# Locating the biaxial strain in the (0001) plane at which MoS2 (P6_3/mmc) reaches a set maximum zone-centre phonon frequency without LO shift

The question for MoS2 (P6_3/mmc) is which biaxial strain in the (0001) plane gives a maximum zone-centre phonon frequency without LO shift of 475 cm⁻¹ within 1 cm⁻¹. Runs with PBE+D3(BJ) in VASP settle it. Calculations can be done at -4.5, -3, -1.5 and 0 % only, which sets the resolution of the answer.

The first run, at 0 %, gives 469 cm⁻¹. Run one was made at the edge of the available settings. Its value was too low, which leaves settings on one side only. Setting -3 % comes next and gives 480 cm⁻¹. From the last two runs, a linear estimate gives -1.6 %. At -1.5 %, the closest available setting, the result is 475 cm⁻¹. This is within the tolerance, so the search stops here.

The runs from this report are summarised below in the order they were made.

| strain (%) | max. phonon at Γ, no LO shift (cm⁻¹) |
|---|---|
| 0 | 469 |
| -3 | 480 |
| -1.5 | 475 |